Which of 10 crystals that contain strontium has an elastic constant C12 of 23.1 GPa, within 3.0 GPa? To answer this, the elastic constant C12 is calculated for one candidate at a time with MACE-MPA-0 in MACE. The following table lists the mean nearest-neighbour distance of each candidate, known from earlier calculations.

```
candidate     structure  mean nearest-neighbour distance (Å)
BaSrHfRuO6        F-43m                                2.200
Sr2MgOsO6         Fm-3m                                2.126
Sr2ZrHfO6          P4/m                                2.203
SrNb3S6             R3m                                2.502
Sr4Bi2O          I4/mmm                                2.897
NaSr2BrO6         Fm-3m                                2.050
Sr2ZrOsO6        P4/mmm                                2.198
SrAl2       cubic Laves                                3.093
BaSrH4           P4/mmm                                2.603
Sr2HgB2O6          R-3m                                1.725
```

For crystals that contain strontium, earlier results indicate that the elastic constant C12 is mostly lower where the mean nearest-neighbour distance is larger. This trend guides the choice.

The search starts with SrNb3S6, whose elastic constant C12 is found to be 68.2 GPa.

Because the last result is too high, SrAl2 is chosen next for its larger mean nearest-neighbour distance, 3.093 Å. It yields 23.7 GPa.

That crystal meets the target of 23.1 GPa, and the search stops here.